This protocol describes a search for the biaxial strain in the (0001) plane at which the band gap of LiNbS3 (R3c) equals 0.988 eV within 0.008 eV. All runs use r2SCAN in VASP 6.6.1. For this question, only the settings -4.5, -3, -1.5 and 0 % are open to us in the runs.

We begin with 0 %, which yields 1.081 eV.

The first run used a setting at one end of the available range, and its result came out too high. Only settings on one side are left to try, so the next run uses −3 %. It gives 0.984 eV.

This lies within the tolerance around the target of 0.988 eV, so the search ends after two runs.

An interpolation between the runs places the exact value of 0.988 eV at about −2.88 %.